Among 13 bismuth-doped crystals, a crystal with a change in volume per atom of 2.86 %, within 0.10 %, is sought. Candidates are calculated one after the other with SevenNet-0+D3(BJ) in SevenNet 0.13.0.

Values of distance to the site's neighbours from earlier calculations are given below for each candidate.

\begin{tabular}{lrrr}
\hline
candidate & crystal structure & defect & mean distance to neighbours (Å) \\
\hline
In2CuAgTe2Se2 & C2 & Bi-doped, cell of 32 atoms & 2.7733 \\
MoSe2 & P6\_3/mmc & Bi-doped, cell of 24 atoms & 2.7354 \\
ZnS & P6\_3mc & Bi-doped, cell of 32 atoms & 2.5577 \\
Si2Ge2SnC & P3m1 & Bi-doped, cell of 24 atoms & 2.7065 \\
TiSn2Se3S3 & P3m1 & Bi-doped, cell of 36 atoms & 2.7668 \\
TiSnSe4 & P3m1 & Bi-doped, cell of 24 atoms & 2.8205 \\
W4Se5S3 & Cm & Bi-doped, cell of 24 atoms & 2.7385 \\
In4TeSe2S & P3m1 & Bi-doped, cell of 32 atoms & 2.9115 \\
Cd2SeS & Pm & Bi-doped, cell of 32 atoms & 2.7805 \\
Ga3Se2S & P3m1 & Bi-doped, cell of 36 atoms & 2.6838 \\
ZrSnSe4 & P-3m1 & Bi-doped, cell of 24 atoms & 2.8552 \\
Mg2SiSnN4 & I-4 & Bi-doped, cell of 32 atoms & 2.3023 \\
Ga3InTeSe3 & P3m1 & Bi-doped, cell of 32 atoms & 2.9307 \\
\hline
\end{tabular}

In choosing candidates, use is made of earlier results for bismuth-doped crystals, in which a smaller change in volume per atom was mostly found where the distance to the site's neighbours was larger.

A first calculation was made for Bi-doped Si2Ge2SnC, giving 2.36 %.

Since the result was too low, Bi-doped Ga3Se2S was chosen next for its smaller distance to the site's neighbours of 2.6838 Å. A value of 2.54 % was obtained.

The value is too low. The search moves to a smaller distance to the site's neighbours. For Bi-doped ZnS, with 2.5577 Å, the result is 2.82 %.

With this result, the crystal sought is identified, and the search is stopped.